This section describes a search for the biaxial strain in the (110) plane that brings the volume per atom of SnPb3S4 (P4/mmm) to 26.075 Å³, with a tolerance of 0.070 Å³. All runs use PBEsol in VASP 6.6.1. The available settings are limited to 0, +0.8, +1.6 and +2.4 %, and no runs are possible at other values.

The initial setting is 0 %, for which the calculation gives 25.194 Å³. Because stretching a crystal usually gives it more volume and the current value is too low, +0.8 % is chosen for the next run. It yields 25.558 Å³. A straight line through the last two runs reaches the target at about +1.94 %. The nearest available setting, +1.6 %, is used next and gives 25.924 Å³. To continue the change that moved the value toward the target, the next run is placed at +2.4 %. The result is 26.291 Å³. The search is closed without a setting that meets the tolerance. For +1.6 % and +2.4 %, neighbouring settings, the results enclose the target of 26.075 Å³, but both miss it by more than allowed. +1.6 % gives the closer result, 25.924 Å³. From a linear fit through the two results, about +1.93 % is estimated for the target.